The task is to find the biaxial strain in the (11-20) plane at which Al2GaIn2As5 (R3m) has a volume per atom of 24.18 Å³, to within 0.05 Å³. The volume per atom is calculated with PBE+D3(BJ) in CP2K. We are restricted to runs at -3, -2, -1 and 0 %.

The search begins with a run at 0 %, which gives 25.14 Å³. The value so far is too high. Since stretching a crystal usually gives it more volume, the next setting to try is -2 %, which gives 24.48 Å³.

From a straight line through the two latest points, the target should be near -2.9 %. At -3 %, the nearest possible setting, we get 24.18 Å³. Since this value lies within the tolerance, no further run is needed.